# Screen of crystals that contain silicon by effective hole mass

Among 11 crystals that contain silicon, one with an effective hole mass within 0.1 mₑ of 1.9 mₑ is sought. Calculations with WC in SIESTA are run for one candidate at a time. The geometries come from an earlier relaxation with r2SCAN. From earlier calculations, the candidates have the following values of the minimum direct gap.

| candidate | minimum direct gap (eV) |
|---|---|
| KAlSiO4 (P6_3) | 4.8 |
| NbRhSi (half-Heusler) | 0.8 |
| Sr2Si (Pnma) | 0.3 |
| SiGeSn2O8 (Cmmm) | 1.3 |
| KGaSiO4 (P6_3) | 4.1 |
| Si4GeSnN8 (Pm) | 3.0 |
| HfSi4GeN8 (Pm) | 2.9 |
| HfSiSn2O8 (Cmmm) | 2.0 |
| KScSiO4 (P6_3) | 4.5 |
| Si5GeN8 (Cc) | 4.3 |
| SiPbO3 (Amm2) | 1.3 |

Among crystals that contain silicon, a larger minimum direct gap has mostly gone with a larger effective hole mass in earlier results, and the search uses this as a guide.

1. Starting with SiPbO3, the calculation gives 0.3 mₑ.
2. Too low. The search turns to Si5GeN8, whose minimum direct gap of 4.3 eV is larger, and finds 1.4 mₑ.
3. Since the value is below the target, a candidate with a larger minimum direct gap is chosen: KAlSiO4, at 4.8 eV. Its result is 1.9 mₑ.

That makes it the crystal sought, and the search stops after three runs.